Matching a specified longitudinal speed of sound among crystals that contain ruthenium

Objective: identify which of 15 crystals that contain ruthenium has a longitudinal speed of sound of 5.424 km/s, within 0.100 km/s. The longitudinal speed of sound is calculated for one candidate at a time with PBEsol in the unnamed code. Candidates and their known mean atomic mass:

| candidate | structure | mean atomic mass (u) |
|---|---|---|
| Ti3Ru | Cmcm | 61 |
| Al3Cu2Ru | P4/mmm | 52 |
| TiAl2Ru3 | P-3m1 | 68 |
| PdRu3 | Cu3Au type | 102 |
| In3Ru2Pb | Pmma | 126 |
| AgRhRu2 | P3m1 | 103 |
| AuRu | WC type | 149 |
| Al4NiPtIrRu | Pmmm | 82 |
| CoRu2Sn | Heusler | 95 |
| Ru2SiGe | P4/mmm | 76 |
| Ti3Ru2Mo | P4/mmm | 74 |
| Ru3WO8 | Immm | 51 |
| NbCo2Ru | P4/mmm | 78 |
| RuOsP4 | P2_1/c | 69 |
| IrRuO4 | I4_1md | 60 |

Earlier results for crystals that contain ruthenium show that those with a higher mean atomic mass mostly have a lower longitudinal speed of sound. This guides the choice of candidates. For AuRu, the first crystal calculated, the longitudinal speed of sound comes out as 4.501 km/s. The value is too low. In3Ru2Pb, with its lower mean atomic mass of 126 u, is calculated next and yields 4.260 km/s. The result for In3Ru2Pb moved away from the target, contrary to the rule of thumb. Mean atomic mass therefore does not determine the outcome alone. The search continues. To raise the result, CoRu2Sn is chosen, whose mean atomic mass is lower (95 u). Its value is 5.355 km/s. This crystal meets the criterion, which concludes the search.